Question: which of 8 films that contain caesium reaches an ionisation energy of 4.8 eV, to within 0.1 eV? Candidates are run one after another with PBEsol in VASP.

From earlier calculations, the candidates have the following values of band gap:

```
candidate          crystal structure                   film  band gap (eV)
CsI3(010)                       Pnma                 13.6 Å            1.9
Cs2RbI3(110)                  I4/mmm                 11.3 Å            3.9
Cs2ScCoBr6(10-10)              P-3m1                 19.7 Å            0.9
Cs3I2Br(100)                    Cmmm                 15.7 Å            3.4
CsHF2(100)                         –  9 Å, F at the surface            6.4
CsBr(001)                  rock salt                 10.8 Å            4.3
Cs5Br4Cl(100)                   I4/m                  5.6 Å            4.1
Cs2ZrI6(111)                   Fm-3m                 20.0 Å            1.7
```

Earlier results for films that contain caesium show that those with a larger band gap mostly have a higher ionisation energy. This helps decide which candidate to try next.

The search begins with Cs2ScCoBr6(10-10), at 3.3 eV. That is too low, so next comes a crystal with a larger band gap: Cs3I2Br(100), at 3.4 eV. It gives 4.8 eV. This crystal is the one we were after, and the search ends.